Here the question is at what biaxial strain in the (010) plane the mean nearest-neighbour distance of ZrWO5 (Pmn2_1) comes to 1.907 Å within 0.001 Å, and it is answered by PET-OMAD-S calculations run in UPET. At 0, +1.2, +2.4 and +3.6 %, and at no other setting, runs could be performed.

The search begins at 0 %, where the result is 1.895 Å. So far the result is too low, and stretching a crystal usually moves its atoms apart. The search therefore moves to +2.4 %, where the value is 1.907 Å. That is close enough to 1.907 Å, and the search concludes after two runs.